## Screening of crystals that contain tellurium for mean nearest-neighbour distance

The aim is to find, among 12 crystals that contain tellurium, one with a mean nearest-neighbour distance of 2.594 Å to within 0.030 Å. Candidates are calculated one after another using MACE-MPA-0 in MACE 0.3.16. The table below gives the mean atomic mass of each candidate, which is available in advance.

```
candidate,mean atomic mass (u)
WTeO6 (Pmma),51
MnGe3Te4 (Cmmm),98
ScAlTeC (R3m),53
Sn5Te2SeS2 (I4mm),99
Mg3Cd2Te2Se3 (R3m),79
HfTeS (F-43m),113
Pb2TeSe (P4/mmm),155
MgCd4Te5 (Imm2),111
Cd3Te2S (I4/mmm),104
InAgTeSe (Cc),107
MgZn2CdTe4 (P3m1),97
AlCd2AgTe4 (Amm2),109
```

Among crystals that contain tellurium, a higher mean atomic mass has mostly gone with a larger mean nearest-neighbour distance in earlier results. The choice of candidate follows this.

1. The first candidate is MgZn2CdTe4, with a calculated mean nearest-neighbour distance of 2.748 Å.
2. Too high a result leads to Mg3Cd2Te2Se3, a candidate with a lower mean atomic mass (79 u). The calculation gives 2.686 Å.
3. A lower mean atomic mass is needed after this high result, and ScAlTeC, at 53 u, is calculated next, giving 2.159 Å.

The search ended without a match. Based on the results gathered and the rule that guided the search, the wanted crystal was expected to have a mean atomic mass between 53 u and 79 u, yet none of the untried candidates fell within that range. The closest result was that of Mg3Cd2Te2Se3, at 2.686 Å.